Out of 12 crystals that contain platinum, which one has an elastic constant C12 of 139 GPa, to within 5 GPa? I calculated the candidates one by one with PBEsol in the unnamed code.

Here is the formation energy for each candidate, taken from earlier calculations:

| candidate | formation energy (eV/atom) |
|---|---|
| TiAgPtRu (F-43m) | -0.20 |
| VPtSi (half-Heusler) | -0.37 |
| BaGa3Pt (I4mm) | -0.66 |
| ThPt2 (cubic Laves) | -1.01 |
| Al3CoNiPt (P4mm) | -0.73 |
| Al2PtIr (P4/mmm) | -0.94 |
| Ti2Al2Cu2PtRh (P-4m2) | -0.68 |
| AuPt7 (Fm-3m) | 0.03 |
| NbPtRh2 (P4/mmm) | -0.62 |
| Hf4PdPt3Ge4 (P-43m) | -0.93 |
| Ti2PtSi2 (P4/mbm) | -0.97 |
| AlPt7 (Fm-3m) | -0.35 |

To choose the next candidate, it helps that for crystals that contain platinum a higher formation energy has mostly gone with a higher elastic constant C12 in earlier results. First up is AlPt7, and its elastic constant C12 is 230 GPa. Since the result is too high, I moved to a crystal with a lower formation energy, namely Hf4PdPt3Ge4 (-0.93 eV/atom), which gives 130 GPa. The value is below the target. A crystal with a higher formation energy is needed, so I took Ti2Al2Cu2PtRh (formation energy of -0.68 eV/atom), and it gives 93 GPa. Against the trend, Ti2Al2Cu2PtRh ends up further from the target. That means the formation energy does not account for everything. Since the result is too low, I moved to a crystal with a higher formation energy, namely VPtSi (-0.37 eV/atom), which gives 138 GPa. So this is the one, and the search ends after four runs.